Setting the lattice parameter b of KLaZr2O6 (Pmm2) through the pressure

The task is to find the pressure at which KLaZr2O6 (Pmm2) has a lattice parameter b of 8.19 Å, within 0.01 Å, using PBEsol in GPAW 26.7.0. Calculations are available only at the following settings: 0, 2, 4, 6 and 8 GPa.

A first run is made at 0 GPa. It gives 8.28 Å.

It is known that pressure usually shortens the lattice parameters. As the value is too high, the search moves to 4 GPa and obtains 8.23 Å.

By a linear estimate, the target lies at about 7.2 GPa. The next run uses the nearest available setting, 8 GPa, and gives 8.19 Å.

The value falls inside the tolerance around the target, 8.19 Å, and the search ends.